Crystals of space group Fm-3m: selection by elastic constant C12

Which of 10 crystals of space group Fm-3m has an elastic constant C12 of 104.64 GPa, within 3.00 GPa? Candidates are calculated one by one with MACE-MPA-0 in MACE.

Mean nearest-neighbour distance of the candidates, from earlier calculations:

```json
[
  {"candidate": "K3PCl6", "mean nearest-neighbour distance (Å)": 2.75},
  {"candidate": "KLaHf2O6", "mean nearest-neighbour distance (Å)": 2.23},
  {"candidate": "Ba2TiNbO6", "mean nearest-neighbour distance (Å)": 2.21},
  {"candidate": "KLaTi2O6", "mean nearest-neighbour distance (Å)": 2.12},
  {"candidate": "HfTaPb2O6", "mean nearest-neighbour distance (Å)": 2.21},
  {"candidate": "ZrRuPb2O6", "mean nearest-neighbour distance (Å)": 2.19},
  {"candidate": "YScAl2O6", "mean nearest-neighbour distance (Å)": 1.99},
  {"candidate": "ZrNiF6", "mean nearest-neighbour distance (Å)": 2.01},
  {"candidate": "KLaZr2O6", "mean nearest-neighbour distance (Å)": 2.26},
  {"candidate": "Mg6MnO8", "mean nearest-neighbour distance (Å)": 2.04}
]
```

Earlier results for crystals of space group Fm-3m show that a larger mean nearest-neighbour distance mostly comes with a lower elastic constant C12. This guides the choice of candidate. The first crystal calculated is KLaTi2O6, with an elastic constant C12 of 108.44 GPa. This is too high, so a crystal with a larger mean nearest-neighbour distance comes next: ZrRuPb2O6, whose mean nearest-neighbour distance is 2.19 Å. It gives 106.06 GPa. The result is close enough to 104.64 GPa, so this crystal is the one. Search finished.